Here the task is to find which pressure gives TaS2 (CdI2 type) a lattice parameter a of 3.2725 Å, within 0.0040 Å, and LDA calculations in SIESTA do the work. We're limited here, because the only settings available for a run are 0, 2, 4 and 8 GPa.

First we try 8 GPa. That gives 3.2204 Å.

What we have so far is too low. Physics helps here: pressure usually shortens the lattice parameters. Following that, the next setting is 2 GPa, and it gives 3.2722 Å.

That is within the tolerance of the target, so the search stops here.